Calculations with PBE in GPAW 26.7.0 serve to find the biaxial strain in its plane that brings the mean nearest-neighbour distance of GaS (single layer) to 2.3986 Å, to within 0.0020 Å. Calculations are available only at -1.2, 0, +1.2 and +2.4 %, so the answer must be chosen from these settings.

In the first run, at 0 %, the value obtained is 2.3741 Å.
Because stretching a crystal usually moves its atoms apart, a value that is too low calls for a move to +1.2 %. That setting gives 2.3866 Å.
A straight line through the last two runs reaches the target near +2.4 %. The nearest available setting, +2.4 %, gives 2.3994 Å.
The target of 2.3986 Å is thereby reached within the tolerance, after three runs in total.